We want a crystal among 11 crystals of space group Pm whose formation energy is −0.378 eV/atom to within 0.020 eV/atom. Each candidate is calculated separately with PBE+D3(BJ) in VASP.

From earlier calculations, the candidates have the following mean nearest-neighbour distances:

```
candidate,mean nearest-neighbour distance (Å)
WMo2SnTe8,2.7748
In4Te2SeS,2.6721
Ti2WMoTe3Se4S,2.5407
Mo4Te2SeS5,2.4628
Bi3Sb4AsTe6Se6,2.9201
Sb4Se3S3,2.6111
InSb3Te4Se2,2.9151
TaW3Se6S2,2.5030
PdPtTe2SeS,2.5423
Sb4SeS3I4,2.7380
GeSnSe3S,2.5866
```

Among crystals of space group Pm, a larger mean nearest-neighbour distance has mostly gone with a higher formation energy in earlier results, and the search uses this. The first calculation, for GeSnSe3S, gives a formation energy of −0.274 eV/atom. The result lies above the target. A crystal with a smaller mean nearest-neighbour distance comes next, TaW3Se6S2 (2.5030 Å), and gives −0.693 eV/atom. Drawing a straight line through the last two points gives a mean nearest-neighbour distance of about 2.5658 Å for the target. PdPtTe2SeS, with 2.5423 Å, is the nearest remaining candidate and gives −0.360 eV/atom. That matches the target of −0.378 eV/atom, and the search among the crystals stops here.